Search over biaxial strain in the (0001) plane for a target volume per atom of LiIO3 (P6_3)

At which biaxial strain in the (0001) plane does the volume per atom of LiIO3 (P6_3) reach 13.84 Å³, within 0.05 Å³? This is determined by calculations with PBE in VASP. Only the settings -2, -1, 0, +1 and +2 % are available for calculation.

Starting at -2 %, a value of 13.45 Å³ is found. The value so far is too low. Since stretching a crystal usually gives it more volume, the next setting was taken on the side this indicates: 0 %, which gave 13.94 Å³. The runs at -2 % and 0 % lie on either side of the target, so -1 % is tried. 13.69 Å³ is obtained. The target of 13.84 Å³ is bracketed by the results for -1 % and 0 %, and these settings are neighbours, but both results are outside the tolerance. The search therefore ends without a setting. The closest result is 13.94 Å³, obtained with 0 %. A straight line between the two results gives about -0.4 %.